**Setting the uniaxial stress of TiCoNiSi6 (P3m1) through adjustment of the strain along [1-100] under uniaxial stress**

Using SevenNet with SevenNet-0, a series of runs is made to locate the strain along [1-100] under uniaxial stress at which the uniaxial stress of TiCoNiSi6 (P3m1) matches 0.906 GPa to within 0.200 GPa. The available runs are restricted to -2, -1, +1 and +2 %.

Run one is made at -2 % and gives -1.727 GPa. It is known that more stretching needs more tensile stress. With the present value too low, the search therefore moves to +1 %, which returns 0.863 GPa. With 0.863 GPa at +1 %, the target of 0.906 GPa is met. The search is complete after two runs.